Among 11 films that contain indium, we looked for a crystal with a surface energy of 0.610 J/m², within 0.030 J/m². Each candidate was calculated separately with PBE in VASP.

The mean nearest-neighbour distance of each candidate was already known from earlier calculations and is listed below.

\begin{tabular}{lrrr}
\hline
candidate & crystal structure & film & mean nearest-neighbour distance (Å) \\
\hline
In2Au(100) & P4/nmm & 5.3 Å & 2.96 \\
Al3InCu2(110) & Fmm2 & 6.6 Å & 2.57 \\
InSb(10-10) & wurtzite & 12.2 Å & 2.84 \\
AlInCu2O4(11-20) & P-3m1 & 4.7 Å & 1.87 \\
AlInPt(110) & half-Heusler & 4.4 Å & 2.53 \\
In3AsP2(010) & Imm2 & 6.4 Å & 2.58 \\
In5As4P(100) & I-4m2 & 4.3 Å & 2.60 \\
Sc5InN6(100) & C2/m & 6.8 Å & 2.23 \\
In6Sb5P(10-10) & P-3m1 & 7.3 Å & 2.88 \\
Ga2InN3(100) & Cmc2\_1 & 10.0 Å & 1.95 \\
AlInBi2(11-20) & R-3m & 6.4 Å & 2.93 \\
\hline
\end{tabular}

For films that contain indium, earlier results had shown that the mean nearest-neighbour distance and the surface energy mostly moved in opposite directions, with a larger mean nearest-neighbour distance giving a lower surface energy. We relied on this when choosing.

We started with AlInPt(110), which gave 0.857 J/m². That was too high, so a crystal with a larger mean nearest-neighbour distance came next: InSb(10-10), whose mean nearest-neighbour distance was 2.84 Å. It gave 0.307 J/m². A linear estimate based on the last two results gave a mean nearest-neighbour distance of about 2.67 Å. In5As4P(100), with 2.60 Å, came nearest of the candidates left and gave 0.379 J/m². Since the value was too low, the next candidate had a smaller mean nearest-neighbour distance. This was Al3InCu2(110), with a mean nearest-neighbour distance of 2.57 Å, and it gave 0.844 J/m². With the result too high, we chose In3AsP2(010), whose mean nearest-neighbour distance of 2.58 Å was larger. Its calculation gave 0.605 J/m². This was the crystal in question, found after five runs.